### A wanted elastic constant C44 and where to find it among crystals of space group P4mm

Using EAM in LAMMPS, we calculate the elastic constant C44 of 14 crystals of space group P4mm one at a time until we find one that reaches 96.50 GPa within 3.00 GPa.

Earlier calculations provide the mean nearest-neighbour distance for each of the candidates, and we collect these values in the table that follows.

```
candidate     mean nearest-neighbour distance (Å)
Ti2TaAl11Ni2                                2.776
Fe5Co4Ni3Pt2                                2.444
Mg3Ag13                                     2.913
FeCo2Pd                                     2.512
Cu3Ag3Au2                                   2.694
Co3Cu3Pt2                                   2.542
TaW2Mo                                      2.763
Fe7Co4Ni3                                   2.458
Co3Ni4Cu                                    2.493
Ta5Co11                                     2.581
Co3Pd3Pt2                                   2.584
Fe2Co2NiPt                                  2.441
FeCoNiPt                                    2.487
Co2CuAg                                     2.540
```

Among crystals of space group P4mm, a larger mean nearest-neighbour distance has mostly gone together with a lower elastic constant C44 in earlier results. We use this trend to decide which candidate to try next. For the first candidate, FeCoNiPt, the elastic constant C44 comes to 103.13 GPa. This is too high, so a crystal with a larger mean nearest-neighbour distance is chosen next: FeCo2Pd, with a mean nearest-neighbour distance of 2.512 Å. It gives 98.53 GPa. The result lies close enough to the target of 96.50 GPa, and this crystal is therefore the one sought.